For ZrS2 (CdI2 type), the number of layers is sought at which the band gap comes to 1.830 eV, with a tolerance of 0.010 eV. The runs are HSE06@PBE calculations performed in GPAW. Prior to these calculations, all structures were relaxed with PBE+D3(BJ). The available runs are restricted to 1, 2, 3 and 4 layers, and no intermediate settings can be computed.

The search begins at 1 layer, where the value is 2.083 eV. The search began at an extreme of the available settings. The value obtained there was too high, which leaves only settings on one side. Of these, 3 layers is taken next and gives 1.943 eV. The change was in the right direction but insufficient, so the next run is made further on, at 4 layers. It yields 1.835 eV. The result is within the tolerance, so the search is complete after three runs.

For reference, the runs described above are tabulated below in the sequence in which they were carried out.

```
layers,band gap (eV)
1,2.083
3,1.943
4,1.835
```